### Screening crystals that contain lithium by Young's modulus

The aim is to find which of 15 crystals that contain lithium has a Young's modulus of 63.8 GPa to within 10.0 GPa. Candidates are taken one at a time and calculated with PBEsol in Quantum ESPRESSO. The table below gives the mean nearest-neighbour distance for each candidate, taken from earlier calculations.

| candidate | mean nearest-neighbour distance (Å) |
|---|---|
| Li8SeS3 (Pm-3m) | 2.471 |
| LiPF6 (R-3) | 1.679 |
| NaLi3I4 (Pm-3m) | 3.027 |
| LiGa2Ru (Heusler) | 2.590 |
| LiZnCu2 (Heusler) | 2.491 |
| CsLiTe (P4/nmm) | 3.157 |
| Li2MgZnAs2 (P-4m2) | 2.596 |
| LiMgAs (half-Heusler) | 2.665 |
| LiZnPtSn (F-43m) | 2.726 |
| NaLi2Sb (Heusler) | 2.930 |
| Li4HI3 (Pm-3m) | 2.852 |
| Li2PtSb (F-43m) | 2.716 |
| LiAlO2 (I4_1/amd) | 1.901 |
| LiGa3 (Cu3Au type) | 2.817 |
| LiTiO2 (P4/mmm) | 1.971 |

In crystals that contain lithium, as earlier results show, the Young's modulus mostly decreases as the mean nearest-neighbour distance becomes larger. This served as our guide in the search. Our first candidate, LiMgAs, gives a Young's modulus of 88.9 GPa. The result is above the target. We therefore pick LiZnPtSn, whose mean nearest-neighbour distance is larger at 2.726 Å, and obtain 80.5 GPa. Since the value is too high, the next choice is LiGa3, with a larger mean nearest-neighbour distance of 2.817 Å. Its result is 62.6 GPa. This crystal therefore meets the requirement, which completes the search after three runs.